Which biaxial strain in its plane brings the band gap of GeBi2Te4 (single layer) to 0.439 eV, within 0.020 eV? Calculations with revPBE, carried out in FLEUR, settle this. The calculations start from structures relaxed with another method, PBEsol. Runs are possible at -1.6, -0.8, 0, +0.8 and +1.6 % and at no other setting.

At 0 %, the calculation yields 0.485 eV. With the value above the target, a probe at +0.8 % follows. It returns 0.404 eV. The results for 0 % and +0.8 % enclose the target of 0.439 eV. These two settings are adjacent among those available. Neither is close enough to the target. The better of the pair is +0.8 %, at 0.404 eV. A straight line through both results crosses the target at roughly +0.45 %.